### Selection of crystals that contain scandium by effective electron mass

The aim is to identify, among 10 crystals that contain scandium, a crystal whose effective electron mass is 0.658 mₑ within 0.010 mₑ. Calculations with r2SCAN in VASP are performed on one candidate at a time. For each candidate the band gap is known from prior calculations, as set out below.

```
candidate            band gap (eV)
Y2ScAlO6 (P4/mmm)            2.908
ScTaSn2O6 (Amm2)             2.703
La2ScAlSe6 (P4/mmm)          0.804
Sc2AlN3 (P-3m1)              0.767
LaLuSc2O6 (P4/mmm)           3.185
ScAl2GaN4 (P3m1)             3.295
Sc4Al3N7 (C2/m)              0.762
Sc3InO6 (Cm)                 4.160
Sc2AlGaO6 (P-6m2)            3.794
ScTlSe2 (I4/mcm)             1.637
```

For crystals that contain scandium, the band gap and the effective electron mass have been found to rise together in most cases, which informs the selection of the next candidate.

The first candidate is ScTlSe2, and its effective electron mass comes out at 0.398 mₑ. Because this value is below the target, the next calculation concerns ScAl2GaN4, whose band gap is larger, at 3.295 eV. It returns 0.922 mₑ. According to a straight line through the two most recent results, the target corresponds to a band gap of about 2.460 eV. The candidate closest to this value is ScTaSn2O6, with 2.703 eV, and it produces 0.392 mₑ. The last two results, taken along a straight line, suggest a band gap near 3.000 eV. Among those not yet calculated, Y2ScAlO6 comes closest at 2.908 eV. Its result is 0.516 mₑ. Joining the last two results by a straight line indicates a band gap of roughly 3.143 eV for the target. The nearest remaining candidate is LaLuSc2O6 (3.185 eV), which gives 0.662 mₑ. The result matches the target of 0.658 mₑ, so this crystal is the one sought, found after five runs.